This search examines 12 crystals of four elements for a formation energy of -0.95 eV/atom, with a tolerance of 0.05 eV/atom. Each candidate is calculated individually with r2SCAN, using GPAW. Values of the volume per atom from earlier calculations are listed below for all candidates.

```
candidate,volume per atom (Å³)
Pd3PtSiGe3 (Imm2),15.45
Cu2ZnSnS4 (Pmn2_1),19.86
KWN2F (P4/mmm),13.03
KRu2BiO6 (Imm2),12.06
SrGeTeS6 (P-31m),24.93
ZrTiCN (R3m),11.21
Sc2Al2InN5 (C2/m),10.43
ZnCdHg2Te4 (Pmm2),33.44
AlIn2SbP2 (P3m1),26.76
Li4NiHg2Sn (R3m),16.60
ZrHfW2Mo2 (Imm2),18.24
ScAlTl2F8 (I4/mmm),15.76
```

Earlier results for crystals of four elements show that those with a larger volume per atom mostly have a higher formation energy. This guides the choice of candidates. Starting with ZnCdHg2Te4, one obtains a formation energy of -0.39 eV/atom. This is too high, so a crystal with a smaller volume per atom is taken next. The choice is AlIn2SbP2, with a volume per atom of 26.76 Å³, and it gives -0.31 eV/atom. With AlIn2SbP2, the result moves in the opposite direction to that suggested by the rule of thumb. The volume per atom is clearly not all that counts, and the search continues with the remaining candidates. As the result exceeds the target, the next candidate should have a smaller volume per atom. Cu2ZnSnS4, at 19.86 Å³, is chosen and yields -0.59 eV/atom. A linear estimate from the last two results places the target near a volume per atom of 10.99 Å³. The nearest remaining candidate is ZrTiCN, with 11.21 Å³, which yields -1.48 eV/atom. According to a linear estimate based on the last two results, the target corresponds to a volume per atom of about 16.36 Å³. Li4NiHg2Sn, at 16.60 Å³, is the closest candidate remaining and gives -0.31 eV/atom. A straight line through the last two results puts the target at a volume per atom of about 13.65 Å³. Of the remaining candidates, KWN2F comes closest, at 13.03 Å³, and gives -0.96 eV/atom. The search among the crystals is therefore complete, with this crystal meeting the target of -0.95 eV/atom.